# Search over pressure for a specified lattice parameter c of RuC3Br2O3 (C2/m)

This memo sets out a search for the pressure giving RuC3Br2O3 (C2/m) a lattice parameter c of 9.268 Å within 0.040 Å, using r2SCAN+D3(BJ) calculations in the unnamed code. Runs are limited to 0, 2, 4 and 8 GPa, and no intermediate settings are available.

The first run, at 4 GPa, gives 8.798 Å. The result stands too low, and pressure usually shortens the lattice parameters. On that basis 2 GPa is chosen next and gives 8.978 Å.

Drawing a straight line through the two most recent results puts the target near -1.2 GPa. At 0 GPa, the closest available setting, the result is 9.289 Å. That is close enough to the target, and the search stops at this point.

For reference, all runs are tabulated below in chronological order.

```
pressure (GPa)	c (Å)
4	8.798
2	8.978
0	9.289
```